Among 9 crystals that contain aluminium, the search looks for one with a band gap of 3.19 eV, within 0.20 eV. Each candidate is calculated separately with LAK in VASP. Before these calculations, all structures had been relaxed with PBEsol.

Already known for every candidate is the mean atomic mass, listed here:

| candidate | mean atomic mass (u) |
|---|---|
| AlGaIn2O6 (R3) | 42 |
| ScAl3GaInN6 (Cm) | 33 |
| Al2Co2Cu (R3m) | 47 |
| Al3GaSb4 (Pmm2) | 80 |
| ScAl2InO6 (P-3m1) | 31 |
| Al2AsN (P-4m2) | 36 |
| AlCoNiRh (I-4m2) | 62 |
| YAlO3 (P6_3/mmc) | 33 |
| YAlIn2N4 (Pm) | 50 |

Earlier results for crystals that contain aluminium show that those with a higher mean atomic mass mostly have a smaller band gap. The search uses this to choose the next candidate.

The search starts with YAlIn2N4, which gives 1.48 eV.

Since the value is below the target, a crystal with a lower mean atomic mass is chosen next. This is Al2AsN, at 36 u, and it gives 0.00 eV.

Contrary to the rule of thumb, Al2AsN lies further from the target, which shows that mean atomic mass alone does not decide. The search goes on. Since the value is below the target, a crystal with a lower mean atomic mass is chosen next. This is ScAl3GaInN6, at 33 u, and it gives 3.10 eV.

This crystal is the one that was looked for, and the search ends after three runs.